This search looked for the share of Co replaced by Ir that gave Co (hcp) a lattice parameter b of 4.4669 Å, within 0.0200 Å. The lattice parameter b was calculated with MACE-MPA-0, using MACE. Calculations could be done only for the settings 0, 25, 50, 75 and 100 %, and no values between or beyond these were available.

At 0 %, the first calculation gave 4.3244 Å. With the first result too low at the outermost setting, only one direction was left to search. I then ran 50 %, and it gave 4.5130 Å. With the target between the results at 0 % and 50 %, the next setting was 25 %, between those two. The run gave 4.4316 Å. The search ended without a suitable setting. The target of 4.4669 Å lay between the results for 25 % and 50 %, which are neighbouring settings, but neither result was within the tolerance. The closer one was 25 %, with 4.4316 Å, and a straight line between the two results reached the target at about 36 %.